Selection by minimum direct gap within a set of crystals of space group P3m1

The question is which of 12 crystals of space group P3m1 has a minimum direct gap of 2.32 eV, within 0.10 eV. The minimum direct gap is calculated one candidate at a time with LDA in VASP. The atomic positions and cell shapes were taken from a prior PBEsol relaxation. The table below lists the mean atomic mass of each candidate, which is already known.

```
candidate  mean atomic mass (u)
SiGe2                     57.78
Zn2SeS                    60.45
MgZnSe2                   61.91
MgZnSnO3                  42.73
ScGaN2                    35.67
MgZnGeO3                  35.05
Cu5AuI6                  106.34
AlBN2                     16.45
AlBAs2                    46.91
ScAlN2                    24.99
AlBP2                     24.93
ScGaInN3                  45.25
```

The choice of candidates follows a trend seen in earlier results for crystals of space group P3m1. In these, a higher mean atomic mass usually comes with a smaller minimum direct gap.

The search begins with ScGaInN3, which gives a minimum direct gap of 1.80 eV. The target is higher than this result. A candidate with a lower mean atomic mass is therefore chosen. ScGaN2, at 35.67 u, gives 2.30 eV. This is the crystal that was looked for. No further candidates need to be checked.